Using PBEsol in GPAW 26.7.0, we search for the biaxial strain in the (0001) plane that gives AlN (wurtzite) a minimum optical phonon frequency of 234 cm⁻¹, within a tolerance of 1 cm⁻¹. Calculations can be done at -1.2, 0, +1.2 and +2.4 % and at no other settings.

A first run at +2.4 % comes out at 243 cm⁻¹. We started at the edge of the range and landed too high. From here the search can only go one way, so we try +1.2 %. This gives 238 cm⁻¹. A linear estimate from the last two points puts the target near +0.2 %, so we run at 0 %, the closest setting, and get 233 cm⁻¹. That is within the tolerance, so the search ends here after three runs.